For ZnHgTeS (R3m), runs with PBE in GPAW 26.7.0 search for the pressure that brings the lattice parameter a to 4.313 Å, within 0.009 Å. Runs are possible only at 0, 2, 4, 6 and 8 GPa.

At 2 GPa, the first run gives 4.252 Å.

The value so far is too low. Since pressure usually shortens the lattice parameters, the next run moves to 0 GPa, which gives 4.309 Å.

The target of 4.313 Å is met within the tolerance, and the search is complete after two runs.